# Biaxial strain in the (001) plane as a handle on the minimum direct gap of ZrHfTiGeO8 (I-4)

Which biaxial strain in the (001) plane gives ZrHfTiGeO8 (I-4) a minimum direct gap of 5.549 eV, within 0.020 eV? Calculations with GLLB-SC in GPAW will tell us. Just so it's clear where the structures come from, they had been relaxed with r2SCAN beforehand, not with the method used for these values. The runs available to us cover 0, +0.8, +1.6 and +2.4 %, and nothing in between.

First we try +2.4 %, which gives 5.430 eV. Look at where we started: an end of the range, and the value was already too low. Only one direction is left, so we go to +0.8 %, which gives 5.684 eV. Put a straight line through the last two results and it crosses the target around +1.65 %. The closest setting on offer is +1.6 %, which gives 5.555 eV. So we are within the tolerance of the target and can stop here.